Among 14 crystals that contain lead, I looked for one with a mean nearest-neighbour distance of 2.904 Å (within 0.050 Å), calculating candidates one by one with r2SCAN+D3(BJ) in VASP.

The mean atomic mass of each candidate is already known and is listed below.

```json
[
  {"candidate": "SrPbCl4", "structure": "P4/nmm", "mean atomic mass (u)": 72.77},
  {"candidate": "PbI2", "structure": "P6_3mc", "mean atomic mass (u)": 153.67},
  {"candidate": "CsPbF3", "structure": "cubic perovskite", "mean atomic mass (u)": 79.42},
  {"candidate": "Si4PbC5", "structure": "P3m1", "mean atomic mass (u)": 37.96},
  {"candidate": "SiPbAs2", "structure": "R3m", "mean atomic mass (u)": 96.28},
  {"candidate": "SnPbO2", "structure": "P2_1/m", "mean atomic mass (u)": 89.48},
  {"candidate": "Si3PbC4", "structure": "Pmm2", "mean atomic mass (u)": 42.44},
  {"candidate": "PbP", "structure": "P-3m1", "mean atomic mass (u)": 119.09},
  {"candidate": "CuPbH12N2O6", "structure": "P-1", "mean atomic mass (u)": 18.49},
  {"candidate": "BaPbO2", "structure": "Pmc2_1", "mean atomic mass (u)": 94.13},
  {"candidate": "Mg2SiPbP4", "structure": "I-4", "mean atomic mass (u)": 50.97},
  {"candidate": "SnPbI6", "structure": "R3", "mean atomic mass (u)": 135.91},
  {"candidate": "PbP", "structure": "P4/mmm", "mean atomic mass (u)": 119.09},
  {"candidate": "La3Pb", "structure": "Cu3Au type", "mean atomic mass (u)": 155.98}
]
```

Earlier results for crystals that contain lead show that those with a higher mean atomic mass mostly also have a larger mean nearest-neighbour distance, and this is used to guide the choice of candidates.

The first candidate is Si4PbC5, with a calculated mean nearest-neighbour distance of 1.896 Å.

That is too low, so the next candidate should have a higher mean atomic mass: PbP (P-3m1), at 119.09 u. It gave 2.756 Å.

A linear estimate from the last two points places the target near a mean atomic mass of 133.05 u. The closest remaining candidate is SnPbI6, at 135.91 u, which yielded 2.931 Å.

The target is met by SnPbI6, with 2.931 Å. In total, three runs were needed.